Searching crystals that contain arsenic for a target effective electron mass

To determine which of 13 crystals that contain arsenic has an effective electron mass of 0.241 mₑ (tolerance 0.030 mₑ), successive r2SCAN+D3(BJ) calculations were performed in VASP 6.6.1, one candidate at a time.

For reference, the previously calculated band gap of each candidate is given in the table.

\begin{tabular}{lr}
\hline
candidate & band gap (eV) \\
\hline
Al2AsP (R3m) & 1.695 \\
Hg3AsSe3SI (P6\_3mc) & 1.621 \\
RbMg2AsSe (I-4m2) & 1.011 \\
As2Te2Se (R-3m) & 0.606 \\
AsP2H5O10 (P-1) & 5.052 \\
GaIn2As2P (I-4m2) & 0.588 \\
InBAsN (P-6m2) & 0.648 \\
AlB7As8 (Pmm2) & 0.523 \\
GaBAsN (Amm2) & 1.762 \\
Al4In3As3P4 (R3m) & 1.244 \\
Al3Ga2As5 (I-4m2) & 1.649 \\
AsCl3 (P2\_12\_12\_1) & 4.159 \\
AsS (P2\_1/c) & 1.787 \\
\hline
\end{tabular}

Among crystals that contain arsenic, earlier results show that a larger band gap generally goes with a larger effective electron mass. This trend guided the choice of candidates. We began with AsCl3, for which the effective electron mass was calculated to be 1.059 mₑ. To lower the value, a candidate with a smaller band gap was selected. InBAsN, with 0.648 eV, gave 0.230 mₑ. As the value lies within the tolerance, this is the crystal sought, found after two runs.